### Search for a target Young's modulus among crystals that contain titanium

Among 11 crystals that contain titanium, we searched for one with a Young's modulus of 345.3 GPa to within 10.0 GPa. Each candidate was calculated in turn with PET-OMAD-S as implemented in UPET.

For each candidate, the volume per atom has been calculated previously. The values are collected below.

```
candidate         structure  volume per atom (Å³)
Ti2SiGe                Immm                 14.81
Zr3TiO8                C222                 13.44
TiRuMo2CN              Imm2                 11.76
Ti3PtGe4                 Pm                 15.80
HfTi2TaN4              P3m1                 10.10
TiNbSi3Ge                C2                 14.50
Ti2Mo2CN              I-4m2                 12.31
MgTi3B8              P6/mmm                  8.58
SrTiO3     cubic perovskite                 11.77
TiNb2Si6               C222                 14.22
ZrTi3Ge2               I4mm                 16.75
```

Earlier results for crystals that contain titanium show that those with a larger volume per atom mostly have a lower Young's modulus. This trend guides the choice of candidates. For the first candidate, Ti2Mo2CN, the Young's modulus came out as 230.2 GPa. To raise the result, the next candidate needed a smaller volume per atom. HfTi2TaN4, with 10.10 Å³, gave 369.0 GPa. The last result exceeded the target. We therefore moved to a larger volume per atom and calculated TiRuMo2CN (11.76 Å³), obtaining 290.6 GPa. The search ended without a match. Given the results so far and the rule that guided the search, the wanted crystal should have a volume per atom between 10.10 Å³ and 11.76 Å³. None of the untried candidates falls within this interval. The closest result was that of HfTi2TaN4, at 369.0 GPa.